Goal: a Debye temperature of 542.4 K, within 20.0 K. Candidates: 12 crystals of space group R3m. Method: PBEsol in Quantum ESPRESSO, one candidate per run.

Here is the mean nearest-neighbour distance for each candidate, taken from earlier calculations.

\begin{tabular}{lr}
\hline
candidate & mean nearest-neighbour distance (Å) \\
\hline
GaInAsP & 2.4262 \\
Sc2CdO4 & 2.0773 \\
ZnBeSe2 & 2.2763 \\
Sc2ZnO4 & 2.0075 \\
Al3Ga2As3P2 & 2.4031 \\
AlInO3 & 1.9379 \\
Cd4Te2SeS & 2.6562 \\
GaAlAs2 & 2.4544 \\
GaBSbAs & 2.2214 \\
ScAl2GaN4 & 2.0825 \\
ZnHgTeSe & 2.6081 \\
BeHgS2 & 2.1902 \\
\hline
\end{tabular}

For crystals of space group R3m, a larger mean nearest-neighbour distance mostly means a lower Debye temperature. We use this to choose the next candidate.

The search begins with Cd4Te2SeS, which gives 172.4 K.

Too low. We move to a smaller mean nearest-neighbour distance and pick GaBSbAs, whose mean nearest-neighbour distance is 2.2214 Å. This gives 386.8 K.

Since the result is too low, we choose a crystal with a smaller mean nearest-neighbour distance. This is Sc2ZnO4, at 2.0075 Å. Its result is 532.8 K.

This is the crystal we wanted. It took three runs.